This example shows how to search for the biaxial strain in the (001) plane that brings the mean nearest-neighbour distance of SiGe4Sn3 (P-43m) to 2.541 Å, within 0.002 Å. Each run is a MACE-MPA-0 calculation in MACE. Each calculation has to use one of the settings listed here: -2.4, -1.2, 0, +1.2 and +2.4 %.

Our first calculation is at 0 %. The result is 2.521 Å. With the value currently too low, we can use the fact that stretching a crystal usually moves its atoms apart. This points us to +2.4 %, which gives 2.541 Å. That falls within the tolerance, and the search is complete.